## Al2PN (R3m): the biaxial strain in the (0001) plane required for a given density

It was to be found at which biaxial strain in the (0001) plane the density of Al2PN (R3m) comes to 2.60 g/cm³, within 0.01 g/cm³. For this, calculations were run with revPBE in SIESTA. Only -1.5, -0.75, 0, +0.75 and +1.5 % are available as settings for these runs.

A first run was made at 0 % and gave 2.64 g/cm³.

So far the value is too high. The next setting, +0.75 %, was picked on the side indicated by the fact that stretching a crystal usually lowers its density, and it gave 2.61 g/cm³.

With this result the target of 2.60 g/cm³ is reached within the tolerance, and the search was ended after two runs.